## Selecting from crystals of space group P3m1 by elastic constant C33

The aim is to find, among 13 crystals of space group P3m1, a crystal whose elastic constant C33 is 345.20 GPa within 20.00 GPa. Each candidate is calculated in turn with PET-OMat-S in UPET 0.3.1. From earlier calculations, the volume per atom of every candidate is already known.

| candidate | volume per atom (Å³) |
|---|---|
| AlPtIr | 14.7 |
| Ti2AlW2C3 | 12.1 |
| B4PN3 | 7.2 |
| Ta2W3MoN6 | 12.3 |
| AlGaBi2 | 33.8 |
| ScAlP2 | 23.5 |
| TiNb2MoN4 | 10.5 |
| TiMo3C4 | 12.1 |
| TiCuAg2 | 16.2 |
| Mg3Zn2CdSe6 | 26.3 |
| Zn3CdSeS3 | 22.5 |
| Co2AgRh | 13.5 |
| Si3Ge5Pb3C | 24.9 |

Among crystals of space group P3m1, a larger volume per atom mostly goes with a lower elastic constant C33, according to earlier results. The choice of candidate follows this. The search starts with TiNb2MoN4, which gives 705.66 GPa. The result is too high. Next is Zn3CdSeS3, whose volume per atom is larger at 22.5 Å³, and it gives 118.96 GPa. Linear estimate from the last two results: a volume per atom of about 17.9 Å³. The closest remaining candidate is TiCuAg2, at 16.2 Å³, giving 169.00 GPa. That lies below the target. Choosing a smaller volume per atom leads to Ti2AlW2C3, at 12.1 Å³, which gives 357.65 GPa. This crystal is the one that was looked for, so the search ends here.